Let us find, among 9 crystals that contain germanium, one whose band gap is 2.4 eV within 0.1 eV. We calculate the candidates one by one with PBE+D3 in CP2K. All crystal structures were first relaxed with PBEsol, and the calculations were then done on those structures.

For every candidate the mean atomic mass is already known. Here it is:

```
candidate        mean atomic mass (u)
SiGe2SnO8 (Pm)                     35
Si3Ge3N8 (C2)                      30
Mg2SiGeN4 (Pc)                     26
Ge7C (Cm)                          65
Ge3Sn (R3m)                        84
SiGe5N8 (F-43m)                    36
MgGeAsP (R3m)                      51
MgGeN2 (R-3m)                      31
Si3Ge5C2 (R3m)                     47
```

To choose the next candidate, we use a trend from earlier results for crystals that contain germanium: where the mean atomic mass is higher, the band gap is mostly smaller.

Starting with SiGe2SnO8, we get 1.6 eV. Since the result is too low, Si3Ge3N8 comes next. Its mean atomic mass of 30 u is lower. The calculation gives 3.0 eV. A linear estimate from the last two results suggests a mean atomic mass of roughly 32 u. We take MgGeN2, whose mean atomic mass of 31 u is nearest, and get 2.4 eV. This crystal meets the target, and we have found it after three runs.